## Screening of crystals that contain hafnium for a target density

Which of 9 crystals that contain hafnium has a density of 12.34 g/cm³, within 0.20 g/cm³, is examined here with PET-OMat-S in UPET 0.3.1, the density being calculated for one candidate at a time. The mean atomic mass is already known for each candidate and is listed in the following table.

```
candidate      structure  mean atomic mass (u)
Hf2CoPd          Heusler                130.58
HfTi5Ge4            P4/m                 70.83
Hf2Si3N5          I4/mmm                 51.13
HfSiO4             P-6m2                 45.10
ZrHf2TiVN5          Imm2                 61.70
HfNb5C5               Cm                 63.92
HfTiCuBi3           Pmm2                152.81
Hf4CoP            P4/mcc                133.98
HfAlAu      half-Heusler                134.15
```

Among crystals that contain hafnium, a higher mean atomic mass has been found in earlier results to go mostly with a higher density, and the selection was guided accordingly.

The first candidate is HfNb5C5, for which a density of 8.43 g/cm³ is obtained.

The result lies below the target. Accordingly, Hf4CoP, whose mean atomic mass of 133.98 u is higher, is calculated next and gives 12.38 g/cm³.

The target of 12.34 g/cm³ is reached within the tolerance, and the search was completed after two runs with this crystal.